This section seeks, among 9 crystals of space group Imma, a crystal whose formation energy equals −3.333 eV/atom to within 0.100 eV/atom, with each candidate calculated in turn using PBE as implemented in GPAW 26.7.0.

As a starting point, the table below collects the volume per atom of each candidate, as obtained in earlier calculations.

```
candidate,volume per atom (Å³)
Ag2BrCl,23.5
LuAlSn,22.6
ZrNbMn,17.2
SrHfO3,14.0
ZrTaMn,17.3
ZrVMn,15.4
YAlO3,10.4
LiCuPt,15.4
Ba2ZrHfSO5,16.7
```

Earlier results for crystals of space group Imma show that those with a larger volume per atom mostly have a higher formation energy, and this trend guides the choice of candidates. Starting with Ag2BrCl, the calculation gives a formation energy of −0.413 eV/atom. Since this is too high, a crystal with a smaller volume per atom is taken next: ZrVMn, with a volume per atom of 15.4 Å³, which gives −0.204 eV/atom. With ZrVMn, the result moves away from the target rather than towards it, indicating that the volume per atom is not the whole story. The search continues with the remaining candidates. Because the value exceeds the target, YAlO3 is tried next, since its volume per atom of 10.4 Å³ is smaller. It returns −3.268 eV/atom. YAlO3 meets the target with −3.268 eV/atom, and the search ends after three runs.